## On the band gap of crystals of space group P3_121 and the choice of a crystal with a set value

To find which of 14 crystals of space group P3_121 reaches a band gap of 1.4 eV to within 0.2 eV, candidates were calculated in turn using r2SCAN as implemented in VASP.

The candidates and their mean nearest-neighbour distance, as known from earlier calculations, are set out below.

| candidate | mean nearest-neighbour distance (Å) |
|---|---|
| AlAsO4 | 1.693 |
| In2O3 | 2.137 |
| B2Se3 | 1.942 |
| AlPO4 | 1.560 |
| SiSe2 | 2.297 |
| AlNO4 | 1.437 |
| InNO4 | 1.510 |
| GaPO4 | 1.580 |
| CdTe | 2.870 |
| InAsO4 | 1.756 |
| AlSbO4 | 1.772 |
| InSbO4 | 1.911 |
| GeSe2 | 2.382 |
| S | 2.062 |

Among crystals of space group P3_121, a larger mean nearest-neighbour distance has in earlier results mostly gone with a smaller band gap, which served as a guide in choosing the next candidate.

The first candidate is InNO4, whose band gap comes out as 2.4 eV. The result lies above the target, and the search moves to a larger mean nearest-neighbour distance. For AlAsO4 (1.693 Å) the calculation yields 4.9 eV. The outcome for AlAsO4 runs counter to the expected trend, so the mean nearest-neighbour distance cannot be the sole guide. As the value is above the target, SiSe2 is chosen next for its larger mean nearest-neighbour distance of 2.297 Å, and it gives 2.0 eV. A straight line through the last two results puts the target at a mean nearest-neighbour distance of about 2.422 Å. Of the remaining candidates, GeSe2 comes closest with 2.382 Å, and it gives 1.5 eV. This crystal is therefore the one that was sought, and the search ended there.